### Finding a target elastic constant C11 among crystals that contain titanium

Among 10 crystals that contain titanium, we look for an elastic constant C11 of 306 GPa, within 8 GPa. Calculations with MACE-MPA-0+D3(BJ) in MACE test the candidates one after another.

From earlier calculations, we already have the formation energy for each candidate:

<table>
<tr><th>candidate</th><th>formation energy (eV/atom)</th></tr>
<tr><td>TiSn2SeS5 (P3m1)</td><td>−0.7695</td></tr>
<tr><td>Hf3TiO8 (P-43m)</td><td>−3.6335</td></tr>
<tr><td>BaCaTi2O6 (Fm-3m)</td><td>−3.2997</td></tr>
<tr><td>NaTiCuN2 (P-4m2)</td><td>−0.5815</td></tr>
<tr><td>TiO2 (rutile)</td><td>−3.2155</td></tr>
<tr><td>BaTiAl2O6 (P4/mmm)</td><td>−2.7622</td></tr>
<tr><td>TiSiO4 (F-43m)</td><td>−2.9823</td></tr>
<tr><td>Sr3ZrTi2O9 (P-3m1)</td><td>−3.3980</td></tr>
<tr><td>Ti2Pt2SiGe (R3m)</td><td>−0.8867</td></tr>
<tr><td>Zr2TiSe3S3 (P3m1)</td><td>−1.4108</td></tr>
</table>

The choice is guided by earlier results. In crystals that contain titanium, a higher formation energy mostly comes with a lower elastic constant C11. First up: TiSn2SeS5, with an elastic constant C11 of 129 GPa. The value is below the target. Next is TiSiO4, with a lower formation energy of −2.9823 eV/atom. It gives 128 GPa. The result for TiSiO4 moved away from the target. The rule of thumb failed here. Formation energy is not all that counts. The search goes on. We continue with Hf3TiO8, whose formation energy is lower at −3.6335 eV/atom, because the last result is too low. This yields 412 GPa. Next comes a linear estimate: a formation energy of about −3.3904 eV/atom. That points to Sr3ZrTi2O9, whose formation energy is −3.3980 eV/atom. It gives 304 GPa. This is within the tolerance. It is the crystal we were looking for.